## Step by step: choosing the biaxial strain in the (10-10) plane for a wanted band gap in Al2SbP (R3m)

We searched for the biaxial strain in the (10-10) plane at which Al2SbP (R3m) had a band gap of 0.316 eV, allowing a deviation of 0.005 eV. All runs used WC in Quantum ESPRESSO. As a first step, done beforehand, the crystal structures had been relaxed with PBEsol. We restricted ourselves to -1.5, -1, -0.5 and 0 %, because no calculations could be carried out at any other setting.

The first run, at 0 %, gave 0.329 eV.

We had started at one end of the range, and the result there was already too high. Because no setting lay further out on that side, the search could only continue in the other direction. The next run used −1 % and returned 0.277 eV.

We knew the target lay somewhere between −1 % and 0 %. So we ran −0.5 %, between those two settings, and obtained 0.306 eV.

Neither −0.5 % nor 0 % gave a result within the tolerance, although the target of 0.316 eV fell between them, and no setting lay between these two. The best we could do was −0.5 %, at 0.306 eV. Drawing a straight line between the two results, we estimated that the target would be reached at about −0.28 %.